Finding the biaxial strain in the (001) plane that gives Hf2TiSiO8 (Cmm2) the band gap we want

The question here is simple: which biaxial strain in the (001) plane gives Hf2TiSiO8 (Cmm2) a band gap of 4.31 eV, to within 0.01 eV? We answer it step by step with GLLB-SC calculations in GPAW 26.7.0. These calculations start from crystal structures that had been relaxed with another method, namely PBEsol. Only the following settings are available for the runs: -3, -2, -1 and 0 %.

We begin at -2 %, which gives 4.42 eV. We are above the target, and we cannot tell from one result which way to go. A run at -1 % gives 4.36 eV. If we draw a straight line through the last two results, it meets the target at roughly -0.2 %. We therefore run at 0 %, the closest available setting, and get 4.31 eV. That is close enough to the target of 4.31 eV, and we can stop.